# Screening crystals of the WC type by maximum zone-centre phonon frequency without LO shift

Which of 10 crystals of the WC type has a maximum zone-centre phonon frequency without LO shift of 244.05 cm⁻¹, to within 20.00 cm⁻¹? We calculate the maximum zone-centre phonon frequency without LO shift one candidate at a time with PBEsol in VASP 6.6.1.

Here are the mean nearest-neighbour distances of the candidates, from calculations done before.

| candidate | mean nearest-neighbour distance (Å) |
|---|---|
| MoSb | 2.71 |
| MoB | 2.26 |
| VC | 2.09 |
| NbP | 2.52 |
| MoC | 2.18 |
| ZrHf | 3.12 |
| ZnGa | 2.73 |
| CrC | 2.02 |
| MgBi | 3.13 |
| WC | 2.19 |

Earlier work on crystals of the WC type shows that their maximum zone-centre phonon frequencies without LO shift mostly fall as their mean nearest-neighbour distances grow, so the mean nearest-neighbour distance of a candidate is a fair guide to its maximum zone-centre phonon frequency without LO shift.

1. We start with VC, which gives 543.01 cm⁻¹.
2. Since the value is too high, we move to MoSb, which has a larger mean nearest-neighbour distance (2.71 Å). The result is 256.43 cm⁻¹.

That meets the target: MoSb, with 256.43 cm⁻¹, found after two runs.